**CaIn2 (P6_3/mmc): density as a function of biaxial strain in the (10-10) plane**

The question addressed was at what biaxial strain in the (10-10) plane the density of CaIn2 (P6_3/mmc) would be 5.33 g/cm³, with a tolerance of 0.01 g/cm³. It was answered by a series of PET-OMat-S calculations in UPET 0.3.1. Only the settings 0, +0.5, +1 and +1.5 % were accessible to the calculations.

At +1 %, the initial calculation yielded 5.29 g/cm³.
The current value was too low, and because stretching a crystal usually lowers its density, the search turned to the side this implied. At +0.5 % the result was 5.33 g/cm³.
The value was within the tolerance, so the search concluded after two runs.